# Looking for a target transverse speed of sound among crystals of space group R-3m that contain tungsten

We are looking for a crystal among 10 crystals of space group R-3m that contain tungsten with a transverse speed of sound of 3.25 km/s, give or take 0.03 km/s. Each candidate is calculated in turn with PET-OMat-S in UPET. From previous calculations, we already know the volume per atom of every candidate. They are listed below.

| candidate | volume per atom (Å³) |
|---|---|
| Hf2VMn4W | 14.1 |
| Ta2W4Mo | 16.6 |
| Ta2Nb2WP5 | 16.2 |
| MnW3 | 15.2 |
| Ti2VMn4W | 12.9 |
| Ta5W2C7 | 11.0 |
| Ta3W2C5 | 10.9 |
| Co3IrW2 | 12.9 |
| Ta2Nb2WSi5 | 16.9 |
| VMn4Cr2W | 11.9 |

The choice is guided by a trend seen in earlier results for crystals of space group R-3m that contain tungsten: the ones with a larger volume per atom mostly have a lower transverse speed of sound.

First up is Ta2W4Mo, with a transverse speed of sound of 2.49 km/s. To bring the value up, we choose a crystal with a smaller volume per atom, namely VMn4Cr2W (11.9 Å³). The result is 3.23 km/s. So this crystal matches within the tolerance, and the search stops here.